## Finding the share of Nb replaced by Ti that gives ZrNbN2 (P4/mmm) a chosen density

This section looks for the share of Nb replaced by Ti at which ZrNbN2 (P4/mmm) has a density of 7.106 g/cm³. A deviation of 0.060 g/cm³ is allowed. The calculations use SevenNet-0 in SevenNet. Runs are possible only at the following settings: 0, 33.3, 66.7 and 100 %.

At 66.7 %, the first run gives 6.676 g/cm³. So far the value is too low. A single run cannot show the direction. The next run is at 33.3 %. It gives 7.095 g/cm³. The result matches 7.106 g/cm³ within the tolerance. So the search stops after two runs.